Finding a crystal with a wanted exciton binding energy among crystals of space group R-3

I searched 14 crystals of space group R-3 for an exciton binding energy of 1.30 eV, allowing 0.10 eV. The calculations were made with HSE06+BSE in VASP 6.6.1, one candidate after another. The calculations used crystal structures that had previously been relaxed with r2SCAN. The table below lists the refractive index at 589 nm with excitons of each candidate, as known from earlier calculations.

```
candidate,"refractive index at 589 nm, with excitons"
RbAlC2O6,1.67
KTaO3,1.94
CaTiO3,2.20
HfZnF6,1.55
SrTiO3,2.18
TiZnO3,2.42
LiAlC2O6,1.76
LiNbO3,2.21
NaNbO3,2.12
KNbO3,2.07
TiZnF6,1.70
KAlC2O6,1.67
CsAlC2O6,1.69
AgNbO3,2.36
```

To choose the next candidate, I relied on earlier results for crystals of space group R-3: those with a higher refractive index at 589 nm with excitons mostly show a smaller exciton binding energy.

The first calculation, for SrTiO3, gave 1.04 eV. Since this falls short of the target, I turned to a crystal with a lower refractive index at 589 nm with excitons, namely NaNbO3 (2.12), and obtained 1.27 eV. This crystal is therefore the one sought, found after two runs.